Among 14 crystals of space group P4/mmm, the aim is to find one with a density of 9.549 g/cm³, within 0.400 g/cm³. The density is calculated with PBE in the unnamed code, one candidate at a time. The candidates and their known mean atomic masses are listed below.

| candidate | mean atomic mass (u) |
|---|---|
| Sn5PbS6 | 82.8 |
| Li | 6.9 |
| Zr3C2 | 59.5 |
| PtIr2 | 193.2 |
| ScHBr2 | 51.4 |
| HF | 10.0 |
| W3C2 | 115.1 |
| NaCdF4 | 35.2 |
| AlP5 | 30.3 |
| ZnCd3SO | 75.1 |
| CdMo | 104.2 |
| CdAu2S2 | 114.1 |
| Ga2SeS3 | 52.4 |
| InBS3 | 44.4 |

In crystals of space group P4/mmm, the density has mostly increased with the mean atomic mass in earlier results. The search relies on this tendency when choosing candidates. The calculation begins with NaCdF4 and yields 3.030 g/cm³. The result is below the target. Moving to a higher mean atomic mass leads to CdMo, whose mean atomic mass is 104.2 u. The calculation gives 9.796 g/cm³. With this result the sought crystal is found. The search is complete.